The aim here is to find the biaxial strain in the (001) plane at which the strain normal to the plane of CeCo2Si2 (I4/mmm) reaches -1.1 %, to within 0.2 %. This was done with calculations using PBEsol in the unnamed plane-wave code. Because the available runs cover just -2, -1, +1 and +2 %, the question can only be answered to the resolution of these settings.

Starting at +2 % gives a value of -1.9 %.

It is known that a crystal that is stretched in a plane usually gets thinner across it. As the result up to this point was too low, this pointed towards +1 %, which gave -1.0 %. This meets the target: at +1 % the value is -1.0 %, after two runs in total.